Pressure as a control on the volume per atom of BaMoO3 (cubic perovskite)

The question here concerns BaMoO3 (cubic perovskite): for what pressure is its volume per atom equal to 13.21 Å³, within 0.02 Å³? I address it with r2SCAN, as implemented in VASP. The available data are limited to the settings 0, 2, 4 and 6 GPa.

A first calculation at 4 GPa yields 12.95 Å³. It is known that pressure lowers the volume per atom. With the current value too low, this points me towards 2 GPa, where the result is 13.08 Å³. On a linear estimate from the last two runs, the target lies at about 0.0 GPa. The next run was therefore at 0 GPa, which is as close as the settings allow, and it gives 13.21 Å³. The search ends at 0 GPa with 13.21 Å³, within tolerance of the target, after three runs.